This section searches 8 films with (001) faces that contain oxygen for one with an electron affinity of 3.52 eV, to within 0.07 eV. Candidates are calculated one at a time with RPBE in SIESTA. The geometries were taken from an earlier relaxation with PBE.

The band gap of each candidate, known from earlier calculations, is listed in the table below.

| candidate | crystal structure | film | band gap (eV) |
|---|---|---|---|
| HfO2(001) | P2_1/c | 10.5 Å | 4.357 |
| MgTi2O5(001) | Cmcm | 15.2 Å | 2.143 |
| ScAlO3(001) | C2/m | 6.4 Å | 3.889 |
| MoPbO4(001) | I4_1/a | 6.2 Å | 3.078 |
| HfSiO4(001) | I4_1/a | 5.3 Å | 4.456 |
| Ag2CO3(001) | P2_1/m | 5.0 Å | 1.579 |
| SrZrO3(001) | Pnma | 8.7 Å | 3.502 |
| ScTaO4(001) | P2/c | 5.1 Å | 2.979 |

Earlier results suggest a useful rule for films with (001) faces that contain oxygen: where the band gap is larger, the electron affinity is mostly smaller. The search followed this rule in choosing candidates.

Starting with HfSiO4(001), the calculated electron affinity is 2.69 eV. Since the result lies below the target, the next candidate should have a smaller band gap. This is SrZrO3(001), with 3.502 eV, and its calculation gives 1.78 eV. The calculation for SrZrO3(001) departs from the expected trend and moves away from the target. This indicates that other factors besides the band gap play a part. The search continues with the remaining candidates. Since the result lies below the target, the next candidate should have a smaller band gap. This is Ag2CO3(001), with 1.579 eV, and its calculation gives 3.97 eV. A linear estimate from the two most recent results places the target near a band gap of 1.974 eV. Among the crystals left, MgTi2O5(001), with 2.143 eV, is closest and yields 3.55 eV. This value meets the target within the tolerance, so this crystal is the one being looked for.